Finding the pressure that gives GaP (wurtzite) the wanted mean nearest-neighbour distance

Let's find which pressure brings the mean nearest-neighbour distance of GaP (wurtzite) to 2.3290 Å, within 0.0008 Å. The calculations use PBEsol+D4 in the unnamed code. We can only run the calculation at a fixed set of settings, namely 0, 0.5, 1, 1.5 and 2 GPa.

So first we try 1.5 GPa. That gives 2.3233 Å. The value so far is too low. We know that pressure usually brings the atoms closer together, so the next setting should lie on the side that corrects this. That points to 0.5 GPa, which gives 2.3315 Å. A linear estimate from the last two points puts the target near 0.80 GPa. So we go to 1 GPa, the closest available setting, and get 2.3274 Å. Here we run out of settings. The target, 2.3290 Å, falls between the results for 0.5 GPa and 1 GPa, which sit next to each other in the list, yet both miss the tolerance. The nearest is 1 GPa with 2.3274 Å, and a linear estimate between them puts the target at roughly 0.80 GPa.

Here are all the runs described above, in the order they were made.

```
pressure (GPa)  mean nearest-neighbour distance (Å)
1.5                                          2.3233
0.5                                          2.3315
1                                            2.3274
```